The ionisation energy of films that contain calcium and the choice of a candidate

The aim is to find, among 12 films that contain calcium, one with an ionisation energy of 5.079 eV within 0.100 eV. Candidates are calculated one at a time with r2SCAN in VASP. Values of band gap from prior calculations are available for all candidates:

| candidate | crystal structure | film | band gap (eV) |
|---|---|---|---|
| CaI2(001) | Pnnm | 6.8 Å | 3.930 |
| Ca3SeS2(11-20) | P-6m2 | 8.0 Å | 2.713 |
| CaZnO2(11-20) | R-3m | 8.0 Å | 1.815 |
| Ca3H2I4(100) | I4/mmm | 17.9 Å | 3.133 |
| SrCaTi2O6(100) | I-42m | 8.1 Å | 2.843 |
| CaWO4(101) | I4_1/a | 4.7 Å | 5.443 |
| CaCuP(11-20) | P6_3/mmc | 6.0 Å | 0.778 |
| CaBrCl(110) | P2/m | 3.5 Å | 4.750 |
| CaGaGeH(11-20) | P3m1 | 10.4 Å | 0.665 |
| CaZnBiF(100) | P4/nmm | 4.2 Å | 0.443 |
| CaCd2P2(11-20) | P-3m1 | 4.3 Å | 1.448 |
| CaCd2C3N6(010) | C2/m | 5.3 Å | 2.711 |

The choice is guided by earlier results for films that contain calcium: in these, a larger band gap mostly accompanies a higher ionisation energy.

The calculation for CaZnBiF(100), the first candidate, gives an ionisation energy of 3.158 eV.

The value lies below the target. The next candidate has a larger band gap: SrCaTi2O6(100), at 2.843 eV, which gives 6.405 eV.

A straight line through the last two results puts the target at a band gap of about 1.863 eV. Of the candidates left, CaZnO2(11-20) comes nearest (1.815 eV), and it gives 4.096 eV.

The last two results, joined by a straight line, point to a band gap near 2.253 eV. The closest remaining candidate, CaCd2C3N6(010) (2.711 eV), gives 5.355 eV.

The search ends here without a match. On the results so far and the rule guiding the search, the sought crystal should have a band gap between 1.815 eV and 2.711 eV, but none of the untried candidates falls in that range. The nearest result was that of CaCd2C3N6(010), at 5.355 eV.